Among 12 crystals of three elements, we seek one with a shear modulus of 74 GPa (within 5 GPa). Candidates are calculated singly, with PBE in VASP, until one meets this. Each candidate's mean nearest-neighbour distance, known from earlier work of this kind, is given in the table that follows.

```
candidate         structure  mean nearest-neighbour distance (Å)
AlIn2As3              I-4m2                               2.5861
NaNbO3     cubic perovskite                               2.1515
Al2SbAs              Pmc2_1                               2.5400
TaSbO5                 Cmcm                               1.9082
ZrTa2Si6               C222                               2.6072
LiAgO                P4/mmm                               2.0991
Si2PbC3                P3m1                               1.9376
Mg2SnSe3              P-3m1                               2.8171
CsNaCl2                R-3m                               3.0902
Rb3BrCl2              P-6m2                               3.3878
GaIr2Sb               P-6m2                               2.6333
Ti4C3N                Pm-3m                               2.1553
```

For crystals of three elements, previous results indicate that the shear modulus is mostly lower where the mean nearest-neighbour distance is larger. The search makes use of this when choosing the next crystal. Starting with LiAgO, we obtain a shear modulus of 33 GPa. As the result lies below the target, the next choice is TaSbO5, with a smaller mean nearest-neighbour distance of 1.9082 Å. It gives 75 GPa. The result fits the target, so this is the crystal in question. In all, two runs were made.